## A target volume per atom among crystals that contain sulfur

A volume per atom of 21.313 Å³, within 0.400 Å³, is the target for a search among 11 crystals that contain sulfur. Each candidate is calculated in turn with PBE in VASP 6.6.1. The table below lists the known mean atomic mass of each candidate.

```
candidate	mean atomic mass (u)
CaMgCdS3 (P-62m)	45.5
BaSnS2 (P2_1/c)	80.0
K3SbS4 (R3c)	45.9
MgIn4CdS8 (F-43m)	60.9
SrDy2MnS5 (I4/mcm)	69.8
ZrTi3S8 (Cmmm)	40.9
HgPb3Se2S2 (Cm)	130.5
Zn3Hg2Te2Se2S (Cm)	104.3
Mg2Zn5CdS8 (R3m)	46.5
Mg6Te5S (Cm)	68.0
Cd6TeSe3S2 (Cm)	91.9
```

A trend is known from earlier results for crystals that contain sulfur: a higher mean atomic mass mostly goes with a larger volume per atom. It is applied here to guide the choice.

For Cd6TeSe3S2, the first candidate, a volume per atom of 27.811 Å³ is obtained. With the result too high, Mg2Zn5CdS8 is calculated next, as its mean atomic mass of 46.5 u is lower. The value obtained is 21.590 Å³. This crystal is therefore the one sought, and the search ends after two runs.